## A search of crystals that contain palladium for a given net spin moment per atom

We look for a net spin moment per atom of 1.435 μB, within 0.070 μB, among 11 crystals that contain palladium. Each candidate gets its own LDA calculation in SIESTA. These calculations start from structures already relaxed with PBE.

Earlier calculations give the density of states near the Fermi level for each candidate. The values are listed below.

\begin{tabular}{lr}
\hline
candidate & DOS within 0.2 eV of the Fermi level (states/eV per atom) \\
\hline
Co2Pd (C2/m) & 1.11 \\
Ni2Pd (I4/mmm) & 1.79 \\
Fe3Co2Pd (P4/mmm) & 0.73 \\
VPd3 (Cu3Au type) & 1.21 \\
CoPdPtRu (Pmmm) & 1.68 \\
Co2PdRuGe2 (P-6m2) & 1.27 \\
Fe2Ni3Pd2Ir (Pmm2) & 0.94 \\
Fe4Pd3 (R-3m) & 1.08 \\
Co5Pd (P-6m2) & 0.95 \\
Fe2PdRh (P4/mmm) & 1.11 \\
Fe4Co3Pd (Cmmm) & 1.10 \\
\hline
\end{tabular}

We rely on a trend seen in crystals that contain palladium. There, the net spin moment per atom is mostly smaller when the density of states near the Fermi level is higher. The trend applies only to crystals that contain palladium. Fe3Co2Pd is calculated first and gives 2.000 μB. Above target. We move to a higher density of states near the Fermi level and calculate Co5Pd, at 0.95 states/eV per atom. This gives 1.406 μB. This crystal is the one we were looking for. The search ends after two runs.